We have 10 crystals of four elements. We want one whose density is 9.6 g/cm³, give or take 0.3 g/cm³. Candidates are calculated one by one with optB86b-vdW in VASP. The known values of mean atomic mass for the candidates are as follows.

| candidate | mean atomic mass (u) |
|---|---|
| ZrW2MoN2 (Amm2) | 97.1 |
| LiAuH2S2 (Pm) | 45.0 |
| ZrHfRe2Si2 (P-62m) | 116.4 |
| Ba3MgNb2O9 (P-3m1) | 51.1 |
| Ba2TiSnO6 (Pmm2) | 53.7 |
| Zr3TiNb2N6 (C2/m) | 49.3 |
| NaTiBrN (R3m) | 41.2 |
| Fe3CoNi5Pd3 (Pmm2) | 69.9 |
| Zr3Al2W3C4 (P3m1) | 77.3 |
| Y2Sc5InN8 (C222) | 39.3 |

Among crystals of four elements, a higher mean atomic mass mostly goes with a higher density. We use this to choose the next candidate. The first candidate is Ba2TiSnO6. Its density comes out at 6.6 g/cm³. That is too low. So we pick a crystal with a higher mean atomic mass: Zr3Al2W3C4, whose mean atomic mass is 77.3 u. It gives 9.4 g/cm³. The search ends here. This crystal is the one.